Using PBEsol in GPAW 26.7.0, the maximum zone-centre phonon frequency without LO shift was computed candidate by candidate to find, among 17 crystals of space group Fm-3m that contain fluorine, one at 558.7 cm⁻¹ within 10.0 cm⁻¹. For all candidates, the mean atomic mass was available beforehand and is listed below.

| candidate | mean atomic mass (u) |
|---|---|
| K2GeF6 | 29.4 |
| Rb2PdF6 | 43.5 |
| Na2ScInF6 | 32.0 |
| Rb2SiF6 | 34.8 |
| Na6Te2ClO8F | 32.0 |
| Na2ScAuF6 | 40.2 |
| Cs2InBiF6 | 70.4 |
| Na2PdF6 | 29.6 |
| Cs2NaAlF6 | 43.0 |
| K2NaAlF6 | 24.2 |
| Rb2GeF6 | 39.7 |
| Cs2SiF6 | 45.3 |
| Cs2SnF6 | 55.4 |
| Cs2NaInF6 | 51.8 |
| NaSbF6 | 32.3 |
| BaMnF6 | 38.3 |
| Cs2NaNiF6 | 46.1 |

Earlier results for crystals of space group Fm-3m that contain fluorine showed that those with a higher mean atomic mass mostly had a lower maximum zone-centre phonon frequency without LO shift. This trend guided the choice of candidates.

The first candidate was NaSbF6, with a calculated maximum zone-centre phonon frequency without LO shift of 627.7 cm⁻¹. This result was too high, so a crystal with a higher mean atomic mass was taken next: Na2ScAuF6, with 40.2 u, gave 561.5 cm⁻¹. The search among crystals ended here, as this candidate matched the target within the tolerance.